# Search for the biaxial strain in the (001) plane that yields a target density in Fe4Ni (Fmmm)

The biaxial strain in the (001) plane at which the density of Fe4Ni (Fmmm) reaches 8.304 g/cm³, within 0.020 g/cm³, is determined from PET-OMat-S calculations performed with UPET. Only the settings -2, -1, 0, +1 and +2 % were accessible to the calculations.

The search is started at 0 %, where 8.204 g/cm³ is obtained. -1 % was tried next, because the value so far was too low and stretching a crystal usually lowers its density. It gave 8.316 g/cm³. The tolerance is therefore satisfied, and the search was completed after two runs. By interpolating between the calculated points, a value of precisely 8.304 g/cm³ is expected near -0.89 %.